We want the share of Te replaced by Se at which Bi3SbTe4S2 (Cm) has a density of 6.94 g/cm³, within 0.01 g/cm³. To find it, runs are made with r2SCAN+D3(BJ) in VASP. The choice of settings is limited to 0, 25, 50, 75 and 100 %, and no further values can be calculated.

At 100 %, the starting point, the result is 6.80 g/cm³. With the first run already at an end of the range and its value too low, there was just one direction left to go. Moving that way to 50 % gave 6.86 g/cm³. The last step helped but did not reach the target. The next run, further along at 25 %, gives 6.95 g/cm³. This is within the tolerance of the target, and the search is complete. An interpolation between the runs puts the point of exactly 6.94 g/cm³ at roughly 27.8 %.